This section seeks, among 13 crystals that contain sulfur, one whose minimum direct gap is 5.0 eV within 0.2 eV. Each candidate is calculated in turn with LDA in SIESTA.

From earlier calculations, the formation energy is available for every candidate. These values appear in the table that follows.

| candidate | structure | formation energy (eV/atom) |
|---|---|---|
| BS | R-3m | -0.589 |
| Sc2Ge2S5 | P-3m1 | -1.329 |
| BaZnSO | Cmcm | -2.140 |
| Al3Se2S | Cm | -0.814 |
| ZnCd2Te2S | Imm2 | -0.377 |
| MgSnTeS | Pmn2_1 | -0.818 |
| Mo2Te2SeS | P3m1 | -0.529 |
| InBi2SbS6 | R3m | -0.507 |
| Mg2Cd2TeSeS2 | Amm2 | -0.898 |
| MgHg2S3 | Pmn2_1 | -0.757 |
| SiS2O6 | P2_1/c | -1.846 |
| Mo4Se5S3 | P3m1 | -0.912 |
| CaSO4 | Cmcm | -2.537 |

Among crystals that contain sulfur, a higher formation energy has mostly gone with a smaller minimum direct gap in earlier results, and the choice of candidates follows this.

First, Mo2Te2SeS is calculated, giving a minimum direct gap of 1.1 eV. Since the value is too low, a crystal with a lower formation energy is chosen next. This is SiS2O6, with -1.846 eV/atom, and it gives 5.1 eV. This crystal is therefore the one that was sought.